Value of the strain along [010] under uniaxial stress for a chosen volume per atom in Ni2AsP (Amm2)

The task is to find the strain along [010] under uniaxial stress at which Ni2AsP (Amm2) has a volume per atom of 13.198 Å³, within 0.009 Å³, using PBEsol in VASP. Calculations are available only at the following settings: 0, +1.5, +3 and +4.5 %.

The search begins at 0 %, with a result of 13.016 Å³. Because stretching a crystal usually gives it more volume and the value so far is too low, +1.5 % is the setting to try next. It gives 13.071 Å³.

A straight line through the two latest runs gives about +5.0 %. Rounded to the nearest setting, +4.5 %, the run yields 13.194 Å³. The target of 13.198 Å³ is thus met within the tolerance, and the search stops here.